**Which of the crystals of three elements reaches the wanted effective hole mass**

Which of 9 crystals of three elements has an effective hole mass of 1.156 mₑ, within 0.040 mₑ? The candidates were calculated one at a time with PBE in the unnamed code to answer this. Known from earlier work, the band gap of each candidate appears in the table below.

```
candidate	structure	band gap (eV)
Ga3In2N5	C2	0.53
MgZnO2	P-4m2	1.91
YGa5N6	P3m1	1.51
MgGeP2	Pna2_1	1.37
TaNbN2	Pc	0.49
LiScO2	P6_3/mmc	3.82
GaBP2	P3m1	0.37
Ga5In3N8	P3m1	0.31
HfMoO5	Pm	0.72
```

For crystals of three elements, previous results indicate that the effective hole mass is mostly larger when the band gap is larger, and the search made use of this.

The first calculation, for MgGeP2, gives an effective hole mass of 0.343 mₑ. Being too low, the result leads to MgZnO2, a candidate with a larger band gap of 1.91 eV. Its calculation gives 0.842 mₑ. As the result falls short of the target, LiScO2, with a larger band gap of 3.82 eV, is calculated next and gives 1.153 mₑ. This is the crystal that was sought, and the search ends here.